Screening crystals of space group I4/mmm that contain tungsten for a specified maximum zone-centre phonon frequency without LO shift

Among 12 crystals of space group I4/mmm that contain tungsten, a crystal is sought with a maximum zone-centre phonon frequency without LO shift of 154.4 cm⁻¹, within a tolerance of 3.0 cm⁻¹. The maximum zone-centre phonon frequency without LO shift of each candidate is calculated in turn with EAM, using LAMMPS. For each candidate, the mean atomic mass is already available and is listed below.

```
candidate  mean atomic mass (u)
WMo2                        125
TaCo2W2                     133
W2Mo                        155
TaW5Mo2                     162
W2Mo3                       131
AgW4                        169
TaW6                        183
TaW2                        183
WMo8                        106
Ti2TaW5                     149
Pt3W                        192
TaW2Mo2                     148
```

In earlier results for crystals of space group I4/mmm that contain tungsten, the mean atomic mass and the maximum zone-centre phonon frequency without LO shift mostly move in opposite directions, those with a higher mean atomic mass having a lower maximum zone-centre phonon frequency without LO shift. This serves as a guide to the choice.

The first calculation, for TaW2Mo2, gives a maximum zone-centre phonon frequency without LO shift of 216.1 cm⁻¹. To lower the result, the search moves to a higher mean atomic mass, selecting Pt3W (192 u). The value obtained is 153.9 cm⁻¹. This identifies the crystal sought, and the search concludes after two runs.